### Picking a crystal by band gap among crystals that contain gallium

Among 10 crystals that contain gallium, I looked for one with a band gap of 3.534 eV, give or take 0.100 eV. Each candidate was calculated separately with r2SCAN in VASP. Before these calculations, the structures had been relaxed with PBEsol, which is another method. Here are the candidates with their known mean atomic mass:

```
candidate           mean atomic mass (u)
Ta3Ga2 (P4/mbm)                      136
MgGa2O4 (Imma)                        33
Al5Ga3In2Sb10 (Pm)                    90
GaInO3 (P6_3/mmc)                     47
GaPd (P2_13)                          88
AlGa2In2As5 (Cm)                      77
GaIn2SbAs2 (P3m1)                     95
Ga5AsP4 (R3m)                         55
LaGaO3 (R-3c)                         51
Ga5CuSe8 (P-42m)                      75
```

The earlier results for crystals that contain gallium point to a trend: a higher mean atomic mass mostly goes along with a smaller band gap. That's what guides the choice here. The first calculation is for LaGaO3. It gives 4.484 eV. Since the result is above the target, I picked a crystal with a higher mean atomic mass, Ga5CuSe8 with 75 u, and got 0.814 eV. A straight-line fit to the last two points suggests a mean atomic mass of about 57 u. That makes Ga5AsP4 (55 u) the best remaining pick, and it comes out at 1.606 eV. After three runs, I have to report that the search came up empty. The results and the search rule both point to a mean atomic mass somewhere between 51 u and 55 u, and there's no untried candidate in that interval. LaGaO3's value of 4.484 eV was the nearest we got.